Which of 11 crystals that contain strontium has an elastic constant C11 of 206.4 GPa, to within 10.0 GPa, is determined by calculating one candidate after another with PBEsol in Quantum ESPRESSO.

For each candidate, the mean nearest-neighbour distance has been obtained in earlier calculations. These values are collected in the table below.

| candidate | structure | mean nearest-neighbour distance (Å) |
|---|---|---|
| BaSr2O3 | P-3m1 | 2.607 |
| Sr2TaAlO6 | Fm-3m | 2.083 |
| SrTaNO2 | P4mm | 2.086 |
| SrSi2 | P4_332 | 2.659 |
| SrC2 | I4/mmm | 1.755 |
| SrRh2 | cubic Laves | 2.851 |
| SrRh2P2 | I4/mmm | 2.515 |
| SrZrO3 | cubic perovskite | 2.236 |
| NaSrP | P4/nmm | 2.795 |
| Sr2HN | R-3m | 2.622 |
| Sr2TiMnO6 | Fm-3m | 2.056 |

Candidates were chosen with reference to earlier results for crystals that contain strontium, which show that a larger mean nearest-neighbour distance mostly goes with a lower elastic constant C11.

For BaSr2O3, the first candidate, the elastic constant C11 is calculated to be 150.2 GPa. As the value falls short of the target, a candidate with a smaller mean nearest-neighbour distance is chosen, namely SrZrO3 (2.236 Å), which yields 343.2 GPa. Based on a straight line through the last two values, the target lies at a mean nearest-neighbour distance of approximately 2.499 Å. The closest candidate not yet calculated is SrRh2P2, at 2.515 Å, and its result is 200.2 GPa. This is within the tolerance of the target, 206.4 GPa, and this crystal is therefore identified as the one sought. The search ended after three runs.